The aim of this part was to find the strain along [11-20] under uniaxial stress at which the minimum direct gap of MgZnO2 (R3m) reached 3.80 eV, within 0.01 eV. To answer this, calculations were run with GLLB-SC in GPAW 26.7.0. The crystal structures used here had been relaxed beforehand with PBEsol. Because runs were possible at 0, +0.75, +1.5 and +2.25 % only, the search was restricted to this set of settings.

A first run was made at 0 %. It gave 3.86 eV.

The value from the first run was too high, and that run had been made at one end of the range of settings. This left only settings on one side, and of these +0.75 % was run next, giving 3.83 eV.

The last two runs, joined by a straight line, pointed to about +1.50 %. Since the nearest available setting was +1.5 %, the run was made there. It gave 3.81 eV.

This was within the tolerance of the target, so the search ended.